The search described here concerns the biaxial strain in the (10-10) plane at which the in-plane stress of Si2GeSn3 (P3m1) attains −0.96 GPa, allowing a deviation of 0.09 GPa. It relies on calculations with GFN1-xTB, run in tblite 0.8.0. Calculations can be performed only at the following settings: -1, -0.5, +0.5 and +1 %.

The starting point is +1 %, which gives 0.97 GPa. The result so far is too high. The relation that more stretching needs more tensile stress determines the side on which the search continues, and the calculation at +0.5 % yields 0.48 GPa. A linear estimate based on the last two results places the target near −0.97 %. The run is therefore made at −1 %, the closest available setting, and yields −0.91 GPa. This value lies within the tolerance, and the search concludes.